Search over pressure for a target maximum zone-centre phonon frequency without LO shift of Mg3ZnO4 (P4/mmm)

The task was to determine at which pressure Mg3ZnO4 (P4/mmm) has a maximum zone-centre phonon frequency without LO shift of 664.2 cm⁻¹ to within 3.0 cm⁻¹. I answered it with PBEsol runs in VASP. My runs are restricted to a fixed set of settings, namely 0, 5, 10 and 20 GPa.

Starting point: 0 GPa, result 601.5 cm⁻¹. Because the first result was too low at the extreme setting, only one side of the range is left to search. I took 10 GPa next and obtained 634.0 cm⁻¹.

A straight line through the last two runs reaches the target at about 19.3 GPa. The nearest available setting is 20 GPa, which gave 662.3 cm⁻¹. The result lies within the tolerance of the target, so no further runs are needed.

The following table gives each run I performed, in the order in which it was done.

| pressure (GPa) | max. phonon at Γ, no LO shift (cm⁻¹) |
|---|---|
| 0 | 601.5 |
| 10 | 634.0 |
| 20 | 662.3 |